We look for the strain along [110] under uniaxial stress at which PbSe (rock salt) has a band gap of 0.28 eV (to within 0.01 eV), using rev-vdW-DF2 in VASP. Runs can be performed at 0, +1, +2 and +3 %, but not at any intermediate setting.

The first calculation, at 0 %, yields 0.34 eV. A value that is too high at an end setting leaves only one direction open. Moving that way, we try +1 % next and find 0.28 eV. That result meets the target of 0.28 eV within the tolerance, and we stop after two runs.